## Screening crystals that contain oxygen for a target volume per atom

Worked exercise: from a list of 14 crystals that contain oxygen, identify one with a volume per atom of 12.5 Å³, give or take 0.3 Å³. The calculations use PBEsol+D3(BJ) in GPAW and are done one by one. For every candidate the mean atomic mass is known beforehand, as listed here.

| candidate | mean atomic mass (u) |
|---|---|
| SnO (P4/nmm) | 67.4 |
| BiO (R3m) | 112.5 |
| CdO2 (CdI2 type) | 48.1 |
| CaO (rock salt) | 28.0 |
| HfO2 (fluorite) | 70.2 |
| KAlO3 (cubic perovskite) | 22.8 |
| BaTiO3 (Amm2) | 46.6 |
| PbO2 (rutile) | 79.7 |
| SrO (rock salt) | 51.8 |
| MgO2 (R-3m) | 18.8 |
| MgO (rock salt) | 20.2 |
| BaTaO3 (cubic perovskite) | 73.3 |
| CdO (rock salt) | 64.2 |
| SrFeO3 (cubic perovskite) | 38.3 |

We are guided by earlier results for crystals that contain oxygen: within this group, a higher mean atomic mass mostly goes with a larger volume per atom.

Starting with SnO, the calculation gives 16.1 Å³.

To bring the value down, we move to SrFeO3, whose mean atomic mass of 38.3 u is lower. Its result is 10.7 Å³.

A linear estimate from the last two results points to a mean atomic mass of roughly 48.0 u. Among those not yet tried, CdO2 lies nearest with 48.1 u, and we obtain 11.3 Å³.

That is too low, so we turn to a crystal with a higher mean atomic mass: CdO, whose mean atomic mass is 64.2 u. It gives 12.6 Å³.

This is the crystal that meets the target of 12.5 Å³, and we stop after four runs.